Sought is the share of C replaced by N at which HfC (rock salt) has a bulk modulus of 254.9 GPa (within 1.0 GPa). Calculations with PBE in SIESTA 5.4.2 are used for this. Only the settings 0, 25, 50, 75 and 100 % can be used for the runs.

The first run is made at 100 %, and 264.2 GPa is obtained. Too high a value was returned by the first run, made at an extreme setting. This left settings on a single side, of which 50 % was taken next. It gave 254.7 GPa. Since the tolerance is satisfied, the search stops at this point, after two runs. An exact 254.9 GPa would be expected at about 51.1 %, as interpolated between the runs.